# Exercise: matching a formation energy within a set of crystals that contain mercury

Using SevenNet and SevenNet-0+D3(BJ), the formation energy of 14 crystals that contain mercury is calculated candidate by candidate until one reaches −0.407 eV/atom within 0.070 eV/atom. For each candidate, the volume per atom from earlier calculations is listed here.

<table>
<tr><th>candidate</th><th>structure</th><th>volume per atom (Å³)</th></tr>
<tr><td>HgCl</td><td>I4/mmm</td><td>27.88</td></tr>
<tr><td>Cd2HgSeS2</td><td>Imm2</td><td>26.64</td></tr>
<tr><td>ZnCdHgTe3</td><td>P3m1</td><td>32.49</td></tr>
<tr><td>K2HgF4</td><td>I4/mmm</td><td>19.90</td></tr>
<tr><td>HgCdTe2</td><td>Cm</td><td>35.03</td></tr>
<tr><td>MgCd2HgTe4</td><td>Pm</td><td>34.45</td></tr>
<tr><td>CdHg5Se6</td><td>Pm</td><td>29.47</td></tr>
<tr><td>Mg2ZnCd2HgO6</td><td>Cm</td><td>14.34</td></tr>
<tr><td>Be2HgSeS2</td><td>Imm2</td><td>17.85</td></tr>
<tr><td>MgHgTe2</td><td>R3m</td><td>34.03</td></tr>
<tr><td>Cd2HgF6</td><td>C2/c</td><td>13.82</td></tr>
<tr><td>HgCdTe2</td><td>P3m1</td><td>35.05</td></tr>
<tr><td>Hg4TeSe3</td><td>P3m1</td><td>30.98</td></tr>
<tr><td>Zn2HgSeS2</td><td>Imm2</td><td>22.46</td></tr>
</table>

Earlier results for crystals that contain mercury show that those with a larger volume per atom mostly have a higher formation energy. This guides the choice of the next candidate.

We begin with K2HgF4 and obtain −2.202 eV/atom. Too low, then. Next is HgCdTe2 (Cm), whose volume per atom of 35.03 Å³ is larger, and it yields −0.231 eV/atom. Next, a linear estimate gives a volume per atom of about 33.68 Å³, and MgHgTe2, with 34.03 Å³, is the closest candidate left. It gives −0.449 eV/atom. This is the crystal we were looking for, so the search ends.